At which share of Br replaced by I does the Young's modulus of LiBr (rock salt) reach 37.1 GPa, within 0.2 GPa? We answer this with calculations using PBE in SIESTA. We can only run the calculations at the following settings: 0, 25, 50, 75 and 100 %. Values in between are not available.

At 25 %, the first calculation gives 42.3 GPa.

Too high. To see which way the value moves, we need a second run, this time at 50 %. It gives 38.9 GPa.

The last step went the right way but not far enough, so we go further, to 75 %. This gives 37.6 GPa.

That was the right direction, but we are still short of the target. Going on to 100 % gives 37.1 GPa.

This falls within the tolerance, so the search is finished.

The runs described so far are gathered in the table below, from first to last.

```
share replaced (%)  Young's modulus (GPa)
25                                   42.3
50                                   38.9
75                                   37.6
100                                  37.1
```